We look for the pressure at which Ba2TeO (P3m1) has a maximum zone-centre phonon frequency without LO shift of 327.27 cm⁻¹, within 3.00 cm⁻¹, and run SevenNet-0 calculations in SevenNet 0.13.0 to find it. We can run the calculations only at 0, 1.5, 3 and 4.5 GPa.

We start at 0 GPa and get 279.08 cm⁻¹. Our first run sits at an extreme setting, and its value comes out too low. Only settings on one side remain, so we try 1.5 GPa next, which gives 311.83 cm⁻¹. The last step goes the right way but not far enough, so we continue to 3 GPa. It gives 325.56 cm⁻¹. With this result inside the tolerance, the search is complete.

The following table collects the runs described above in the order in which they were carried out.

```
pressure (GPa)  max. phonon at Γ, no LO shift (cm⁻¹)
0                                             279.08
1.5                                           311.83
3                                             325.56
```